Selecting crystals that contain aluminium by longitudinal speed of sound

The search looks among 12 crystals that contain aluminium for one with a longitudinal speed of sound of 6.6 km/s ± 0.1 km/s. Candidates are calculated one by one with PBEsol in the unnamed code. The candidates and their volumes per atom, as obtained in earlier calculations, are as follows.

| candidate | structure | volume per atom (Å³) |
|---|---|---|
| AlP | NiAs type | 15.885 |
| AlIn2AsP2 | Cm | 24.399 |
| TiNbAl12W2 | Pmmm | 15.161 |
| Al4PN3 | P3m1 | 12.480 |
| AlCuPt2 | I4/mmm | 13.621 |
| Al6SbAsP4 | C222 | 22.119 |
| AlCuRu2 | Heusler | 12.848 |
| Al4SbAs3 | Pm-3m | 19.424 |
| Al2Co | antifluorite | 14.673 |
| La2ScAlO6 | C2/m | 11.891 |
| AlGaInSb3 | Cm | 30.629 |
| Al3Ni2Rh | P4/mmm | 12.229 |

Earlier results for crystals that contain aluminium show that those with a larger volume per atom mostly have a lower longitudinal speed of sound. This guides the choice of candidates.

1. First, La2ScAlO6 is calculated. Its longitudinal speed of sound is 6.9 km/s.
2. The result exceeds the target. Moving to a larger volume per atom, we take AlCuRu2 (12.848 Å³), which gives 6.2 km/s.
3. Since the value is below the target, the next candidate has a smaller volume per atom: Al3Ni2Rh at 12.229 Å³, giving 6.7 km/s.

This crystal fits the requirement within the tolerance, which completes the search after three runs.